### Search over biaxial strain in the (0001) plane for a chosen volume per atom of MgGeN2 (R3m)

We want the biaxial strain in the (0001) plane at which MgGeN2 (R3m) has a volume per atom of 12.12 Å³, to within 0.03 Å³. To find it we run PBEsol in VASP at several settings. Only -1.6, -0.8, 0, +0.8 and +1.6 % are available as settings for a run.

Our first setting is 0 %. It gives 11.97 Å³.

The value so far is too low. Since stretching a crystal usually gives it more volume, the next setting to try is +0.8 %, which gives 12.12 Å³. That is close enough to 12.12 Å³ to count, so the search ends after two runs.